### Setting the maximum zone-centre phonon frequency without LO shift of TiAl (WC type) by varying the biaxial strain in the (11-20) plane

Our question concerns TiAl (WC type): which biaxial strain in the (11-20) plane yields a maximum zone-centre phonon frequency without LO shift of 358 cm⁻¹ within 2 cm⁻¹? We proceed by running PBEsol calculations in CP2K 2026.2. Since calculations could be done at -1.6, -0.8, 0 and +1.6 % only, the question must be answered among these values.

We begin at 0 % and obtain 343 cm⁻¹.

Too low so far. Since one run alone does not show which way to go, a second one follows at -1.6 %, yielding 357 cm⁻¹.

We have thus reached 358 cm⁻¹ within the tolerance, and the search finishes here.